A chosen band gap sought among crystals of space group I-4m2

The question was which of 11 crystals of space group I-4m2 has a band gap of 5.10 eV, within 0.07 eV. The band gap was calculated with rSCAN in VASP, for one candidate at a time.

The formation energy of each candidate is known from earlier calculations and is listed below.

| candidate | formation energy (eV/atom) |
|---|---|
| Y2AsPO8 | -3.02 |
| PbSb | 0.04 |
| Si3Ge5Sn2 | 0.08 |
| AlIn2Sb2N | 0.05 |
| Cd4HgSe5 | -0.64 |
| AlIn2Sb2As | -0.28 |
| MgCd4Se5 | -0.89 |
| Al5As2P3 | -0.71 |
| MgCd2Te2S | -0.77 |
| GeSb2Te4 | 0.02 |
| ZnCd4Se5 | -0.75 |

Among crystals of space group I-4m2, earlier results indicate that the band gap is mostly smaller where the formation energy is higher. This served as a guide in the search.

1. The first calculation was done for MgCd2Te2S and gave a band gap of 1.56 eV.
2. Too low a result was obtained, and the next candidate, Y2AsPO8, was picked for its lower formation energy of -3.02 eV/atom. Its result is 5.12 eV.

The target is met by Y2AsPO8, which gave 5.12 eV. The search took two runs.